Search over biaxial strain in the (001) plane for a target strain normal to the plane in TaWMo2 (P2/m)

We looked for the biaxial strain in the (001) plane at which TaWMo2 (P2/m) has a strain normal to the plane of −0.95 %, to within 0.20 %, using EAM in LAMMPS 22 Jul 2025. Only the settings -2, -1, +1 and +2 % were available for the runs.

A first run was made at +2 % and gave −1.66 %. Because a crystal that is stretched in a plane usually gets thinner across it and the last result was too low, the next setting followed directly: −1 %. Its run gave 0.91 %. Drawing a straight line through the last two results put the target near +1.2 %. The closest setting we could use was +1 %. It gave −0.86 %. This was within the tolerance, so the search ended after three runs.

All runs described above are listed below in the order in which they were made.

| strain (%) | normal strain (%) |
|---|---|
| 2 | −1.66 |
| −1 | 0.91 |
| 1 | −0.86 |